Matching the band gap to a target across crystals of space group R3

One of 12 crystals of space group R3 is wanted whose band gap is 1.042 eV within 0.100 eV. The band gap comes from PW91 runs in SIESTA, one crystal per run. Before the property calculations, each structure was relaxed with PBE. The table gives the known mean atomic mass of every candidate.

| candidate | mean atomic mass (u) |
|---|---|
| MnFeP2O6 | 26.9 |
| Sc2AlBiO6 | 42.2 |
| Pd4Si3Ge | 72.8 |
| Sc2AlInO6 | 32.8 |
| Co3PdSi3Ge | 55.0 |
| LuSc2AlO6 | 38.8 |
| Li2NbAsO6 | 27.8 |
| Li2NbBiO6 | 41.2 |
| ScAl2Ga2In3O12 | 38.7 |
| Pd4SiGe3 | 84.0 |
| Co3PtSi3Ge | 66.1 |
| AlGaIn2S6 | 51.9 |

Guide for the choice: in earlier results for crystals of space group R3, the band gap was mostly smaller where the mean atomic mass was higher.

The first candidate is Li2NbAsO6, with a band gap of 2.717 eV. Since that is too high, AlGaIn2S6, with a higher mean atomic mass of 51.9 u, is next. Result: 0.693 eV. A straight line through the last two results gives a target mean atomic mass of about 47.7 u. Sc2AlBiO6, at 42.2 u, is the closest one left and yields 2.587 eV. No crystal was found. Judging by the results and the search rule, the mean atomic mass should lie between 42.2 u and 51.9 u, yet every remaining candidate falls outside this interval. Closest was AlGaIn2S6, with 0.693 eV.